# A crystal with a target ionisation energy among films that contain oxygen

I wanted to find, among 12 films that contain oxygen, one with an ionisation energy of 7.6 eV give or take 0.1 eV. Each candidate was calculated in turn with r2SCAN in the unnamed plane-wave code. For each candidate, the band gap is known from earlier calculations and is shown below.

| candidate | crystal structure | film | band gap (eV) |
|---|---|---|---|
| TiO2(11-20) | P6_222 | 12.4 Å | 3.646 |
| Li2GeO3(100) | Cmc2_1 | 4.8 Å | 4.442 |
| SrW2O6(010) | C2/m | 8.8 Å | 1.955 |
| Ba2ZrO4(100) | I4/mmm | 4.2 Å | 3.269 |
| BiVO4(101) | I4_1/a | 9.3 Å | 2.956 |
| Li3SbO4(100) | I4/mmm | 10.4 Å | 2.421 |
| Sr2SnO4(110) | Cmce | 7.8 Å | 2.946 |
| GeO2(0001) | P3_221 | 19.0 Å | 4.203 |
| Ba2YNbO6(110) | Fm-3m | 6.0 Å | 2.761 |
| LiInO2(100) | I4_1/amd | 4.3 Å | 2.347 |
| Li2TaSbO6(11-20) | R-3 | 10.4 Å | 3.003 |
| Cs2O(11-20) | R-3m | 10.3 Å | 1.110 |

For films that contain oxygen, earlier results show that those with a larger band gap mostly have a higher ionisation energy, so I used that to guide the choice. The first candidate is GeO2(0001), and its ionisation energy comes out as 8.7 eV. Since the value is too high, the next choice is TiO2(11-20), whose band gap is smaller at 3.646 eV. The result is 7.6 eV. This is the one, and the search ends here.